Among 10 crystals of four elements, the aim is to find one whose mean nearest-neighbour distance equals 2.7365 Å to within 0.0300 Å. Candidates are calculated one after another with PBEsol in the unnamed code.

For all candidates, the mean atomic mass is already available, as listed below.

```
candidate    structure  mean atomic mass (u)
AlAgSeS            R3m                 61.47
In2AgBiSe2       I-4m2                117.41
AgAuPd2Sn2       P-3m1                125.85
Hf2TiNbC4         C2/m                 68.22
ScAl2InO6           R3                 30.97
Ni6Cu2PdSn3      P-3m1                 78.48
CsAg2ICl2       P2_1/m                 91.08
Ge8Te4SeS3        R-3m                 79.16
Hf4VCr2N7         C2/m                 69.07
Zn2CdHgTe4         R3m                119.27
```

Within crystals of four elements, earlier results link a higher mean atomic mass to a larger mean nearest-neighbour distance in most cases. The candidates are chosen accordingly.

For Ni6Cu2PdSn3, the first candidate, the calculation gives 2.5200 Å.

The result lies below the target. The search therefore moves to CsAg2ICl2, whose mean atomic mass is higher at 91.08 u, and obtains 2.7659 Å.

The crystal therefore meets the requirement, and no further candidate is examined.